The search covers 14 crystals that contain mercury. Target: a longitudinal speed of sound of 2.768 km/s, within 0.060 km/s. Each candidate is calculated in turn, with SevenNet-l3i5 in SevenNet 0.13.0.

The mean nearest-neighbour distance of every candidate is known from earlier calculations. It is listed below.

| candidate | structure | mean nearest-neighbour distance (Å) |
|---|---|---|
| MgHg2S3 | P3m1 | 2.53 |
| Hg4SeS3 | P3m1 | 2.62 |
| Hg4SeS3 | C2/m | 2.77 |
| Hg2SeS | P3m1 | 2.64 |
| HgSiSnO | R3m | 2.26 |
| HgS | wurtzite | 2.60 |
| Ta3Nb3HgSn | R3 | 2.72 |
| Ag2HgSnS4 | Ama2 | 2.49 |
| Ca3HgO4 | P4/mmm | 2.41 |
| Hg4TeSe3 | Cmmm | 2.92 |
| ZnCd4HgTe3Se3 | Cm | 2.70 |
| Cu2HgSiTe4 | Pmn2_1 | 2.61 |
| BaSrHgP2 | Cmc2_1 | 2.83 |
| Cu2HgSiO4 | Pmn2_1 | 1.82 |

For crystals that contain mercury, mean nearest-neighbour distance and longitudinal speed of sound tend to move in opposite directions. Earlier results show a larger mean nearest-neighbour distance mostly paired with a lower longitudinal speed of sound. This steers the choice.

First up: Hg4SeS3 (C2/m), with a calculated longitudinal speed of sound of 3.063 km/s. The result exceeds the target. So the search moves to a larger mean nearest-neighbour distance, picking BaSrHgP2 (2.83 Å). The result is 3.400 km/s. The result for BaSrHgP2 moved away from the target. This goes against the rule of thumb. The mean nearest-neighbour distance alone does not decide the outcome. Being too high, the value calls for a larger mean nearest-neighbour distance. For Hg4TeSe3, with 2.92 Å, the result is 2.806 km/s. This crystal fits the requirement. No further candidates are needed.